Dependence of the minimum direct gap of ScAl2GaO6 (R3) on biaxial strain in the (0001) plane

This section determines the biaxial strain in the (0001) plane at which the minimum direct gap of ScAl2GaO6 (R3) reaches 3.4 eV, within 0.1 eV, using LDA calculations in GPAW. Before these calculations, the structures had been relaxed using PBE. Calculations are available only at the settings 0, +1.5, +3 and +4.5 %.

The first run, at +1.5 %, gives 3.8 eV. This value is too high, and a single run does not show which direction to take, so a second run is made at +4.5 %. It gives 3.1 eV. A straight line through the last two runs reaches the target at about +3.2 %. The nearest available setting is +3 %, which gives 3.4 eV. With the result inside the tolerance, the search is complete after three runs.

The runs described above are listed below in the order in which they were performed.

| strain (%) | minimum direct gap (eV) |
|---|---|
| 1.5 | 3.8 |
| 4.5 | 3.1 |
| 3 | 3.4 |